### Search among crystals that contain germanium for a crystal with a prescribed Young's modulus

Calculations with UPET 0.3.1 at the PET-MAD-S 1.6 level were carried out candidate by candidate to find which of 13 crystals that contain germanium has a Young's modulus of 67.56 GPa within 8.00 GPa.

The volume per atom of each candidate is known from earlier calculations and is listed in the following table.

```
candidate	structure	volume per atom (Å³)
TiPt3Si3Ge	Pm	15.57
Si3Ge	P3m1	20.77
TaGe2	P6_222	15.92
Ge3Pb	P3m1	27.61
Cs2GeSnBr6	P4/mmm	36.86
Si4GeC	P3m1	17.13
Li4La4SiGe5	Cm	21.67
Si6GeSn3	R3m	24.54
Si5Ge8Sn3	Pmm2	23.98
Ru2SiGe	P2_1	13.75
WGeO4	Cmmm	10.20
Si2GeSnC2	P3m1	15.43
Ge2TeSe	P4/mmm	24.63
```

Since earlier results for crystals that contain germanium show that a larger volume per atom mostly goes with a lower Young's modulus, the candidates are chosen with this in mind.

1. The search starts with Si5Ge8Sn3, which yields a Young's modulus of 96.32 GPa.
2. With the result above the target, we turned to Ge3Pb, whose volume per atom of 27.61 Å³ is larger, and found 66.34 GPa.

This matches the target of 67.56 GPa within the tolerance, so this crystal is the one in question.